Runs with rev-vdW-DF2 in Quantum ESPRESSO determine at which pressure the volume per atom of GePb2C (P3m1) equals 23.23 Å³, within 0.08 Å³. For this question, the workflow performs runs at 0, 1, 2 and 4 GPa and at no intermediate setting.

We start at 0 GPa and obtain 24.15 Å³. Because pressure lowers the volume per atom, a result that is too high points to 1 GPa as the next setting. That run gives 23.66 Å³. A linear estimate from the last two runs puts the target near 1.9 GPa. We run at 2 GPa, the closest available setting, and obtain 23.24 Å³. With the result inside the tolerance around the target of 23.23 Å³, the search finishes after three runs.